### Target elastic constant C33 among crystals that contain aluminium

One candidate at a time, PBE calculations in VASP give the elastic constant C33 of 10 crystals that contain aluminium, until one reaches 105 GPa within 9 GPa.

The formation energy of each candidate is known from earlier calculations:

\begin{tabular}{lr}
\hline
candidate & formation energy (eV/atom) \\
\hline
Al2TeC (R3m) & 0.0262 \\
Al3GaIn2Sb6 (P3m1) & -0.1224 \\
AlIn2N3 (I-4m2) & -0.3360 \\
Al3PN2 (P3m1) & -0.8389 \\
MnAlCoCu (P4mm) & -0.1778 \\
AlIn2As3 (P3m1) & -0.2992 \\
Al4SbAs3 (R3m) & -0.3775 \\
AlGa3O6 (R3) & -2.1085 \\
YAlIn2N4 (P3m1) & -0.5676 \\
ScAl2GaO6 (P-3m1) & -2.8190 \\
\hline
\end{tabular}

The choice is guided by earlier results for crystals that contain aluminium: where the formation energy is higher, the elastic constant C33 is mostly lower.

The first candidate is Al3GaIn2Sb6, with an elastic constant C33 of 91 GPa. This is too low, so a crystal with a lower formation energy is next: AlIn2As3, at −0.2992 eV/atom. It gives 105 GPa. This is within tolerance of the target, 105 GPa, so this crystal is the one sought. The search took two runs.